This section follows a search for the pressure at which the minimum direct gap of AuBiCl4 (Cmmm) equals 2.029 eV within 0.009 eV, using HSE06@PBE in GPAW 26.7.0. These calculations start from structures relaxed with PBE+D3(BJ), not with the method used for the properties themselves. It is worth keeping in mind that the runs are limited to a fixed set of settings, namely 0, 1.5, 3 and 6 GPa.

Our first run is at 0 GPa. It gives 1.920 eV. Since the first run, made at the end of the range, gave a value that was too low, every setting that could raise it lies on the same side. We take 1.5 GPa next and find 2.007 eV. The direction is right, but the target has not been reached. The next run, at 6 GPa, yields 2.109 eV. A straight line through the last two runs reaches the target at about 2.5 GPa. The nearest setting available is 3 GPa, which gives 2.053 eV. No setting meets the tolerance. The target of 2.029 eV falls between the results for the neighbouring settings 1.5 GPa and 3 GPa, and there is no setting between these two to try. Of the two, 1.5 GPa comes closer, giving 2.007 eV. Interpolating linearly, we would expect the target near 2.2 GPa.